**Searching among films that contain nitrogen for a given ionisation energy**

This section searches 8 films that contain nitrogen for a crystal with an ionisation energy of 4.86 eV, to within 0.06 eV. Each candidate in turn is calculated in Quantum ESPRESSO with PBE. The table that follows lists the mean nearest-neighbour distance of each candidate, taken from earlier calculations.

```
candidate        crystal structure    film  mean nearest-neighbour distance (Å)
CdSiSbN(11-20)                P3m1   3.9 Å                                1.999
GaInAsN(11-20)                P3m1   7.4 Å                                2.170
Lu2Sc3N5(010)                 Immm   6.9 Å                                2.236
YScInN3(110)                  I4mm   7.1 Å                                2.254
CdGeN2(11-20)                  R3m   6.7 Å                                1.914
MgGeN2(100)                 Pna2_1  11.1 Å                                1.881
BN(110)                zinc blende  12.8 Å                                1.537
In4AsP2N(11-20)                R3m   6.1 Å                                2.414
```

In the search that follows, one guide is the trend seen earlier for films that contain nitrogen: where the mean nearest-neighbour distance is larger, the ionisation energy is mostly lower.

For YScInN3(110), the first candidate, the calculation gives 3.72 eV. Since the value falls short of the target, the search moves to CdGeN2(11-20), whose mean nearest-neighbour distance of 1.914 Å is smaller. Its result is 5.31 eV. A straight line through the last two results puts the target at a mean nearest-neighbour distance of about 2.010 Å. Of the crystals left, CdSiSbN(11-20) comes nearest, at 1.999 Å, and gives 4.89 eV. Here the target of 4.86 eV is met, and the crystal in question has been found after three runs.